Which biaxial strain in the (001) plane gives SnO (P4/nmm) a mean nearest-neighbour distance of 2.211 Å within 0.003 Å? Calculations with LDA in SIESTA 5.4.2 answer this. No settings other than -3, -1.5, 0, +1.5 and +3 % can be run.

Starting from 0 % gives 2.225 Å.

The search moves to −1.5 %, because the value is too high and stretching a crystal usually moves its atoms apart. The result there is 2.212 Å.

This is within the tolerance, so the search ends after two runs.